Question: at which biaxial strain in the (001) plane does the in-plane stress of PbO2 (Pa-3) reach 2.03 GPa, within 0.20 GPa? Calculations with MACE-MPA-0 in MACE 0.3.16 answer it. Runs are available only at -1, -0.5, +0.5 and +1 %.

Starting at -0.5 % gives -1.09 GPa.

The value is too low, and more stretching needs more tensile stress. So +1 % comes next. It gives 2.07 GPa.

That is close enough to 2.03 GPa. Search done after two runs.